## A worked search: the minimum direct gap of crystals of two elements

In this example we had 13 crystals of two elements and wanted to find one with a minimum direct gap of 3.2 eV, within 0.1 eV. We calculated the minimum direct gap with r2SCAN in VASP 6.6.1, one candidate at a time. As a first step, done beforehand, the crystal structures had been relaxed with PBEsol.

We already had the mean atomic mass of all candidates, as shown in the table below.

| candidate | structure | mean atomic mass (u) |
|---|---|---|
| Al2O3 | Ia-3 | 20 |
| SnO2 | P6_222 | 50 |
| P2S5 | Fdd2 | 32 |
| CaH2 | fluorite | 14 |
| Ir2Se3 | Pbcn | 124 |
| SnO2 | Fddd | 50 |
| SiGe3 | P-6m2 | 61 |
| Bi2O3 | Fdd2 | 93 |
| MgTe | wurtzite | 76 |
| Ru2Si3 | P-4c2 | 57 |
| Sc2O3 | R3m | 28 |
| Si2Ge | I-4m2 | 43 |
| Ga2O3 | Ia-3 | 37 |

We used a trend seen in earlier results for crystals of two elements: those with a higher mean atomic mass mostly had a smaller minimum direct gap. This guided which candidate we picked.

1. As the first candidate we took SnO2 (Fddd). The result was 2.7 eV.
2. The result was below the target. We therefore picked Ga2O3, with a lower mean atomic mass of 37 u, and got 3.2 eV.

The value lay within the tolerance, so this crystal was the one, and the search was complete after two runs.